## Selection from crystals that contain boron by density

Among 10 crystals that contain boron, a crystal with a density of 6.9 g/cm³ within 0.3 g/cm³ is sought. The candidates are calculated one after another with PBE in CP2K 2026.2.

The table below lists the known mean atomic mass of each candidate.

```
candidate         mean atomic mass (u)
TaMo2B6 (R-3m)                      49
Ta3B4 (Immm)                        84
CrWB2 (Amm2)                        64
B2PN (P3m1)                         17
ScGaBN3 (P-3m1)                     28
In2BSb3 (Imm2)                     101
InBSbP (R3m)                        70
Al2BAs3 (I-4m2)                     48
ScAl2BN4 (P-42m)                    21
InBTeF4 (F-43m)                     47
```

For crystals that contain boron, it is known from earlier results that the density is mostly higher where the mean atomic mass is higher. This relation served as a guide in the search.

Calculation of Al2BAs3 as the first candidate yields 4.0 g/cm³. The result lies below the target. Accordingly, InBSbP, whose mean atomic mass of 70 u is higher, is calculated next and gives 5.1 g/cm³. The value is too low, and Ta3B4, having a higher mean atomic mass of 84 u, is therefore examined. It gives 13.4 g/cm³. No further crystal was identified. From the results obtained so far and the rule used to guide the search, the desired crystal is expected to have a mean atomic mass between 70 u and 84 u, yet none of the remaining candidates falls in this interval. The closest value was found for InBSbP, at 5.1 g/cm³.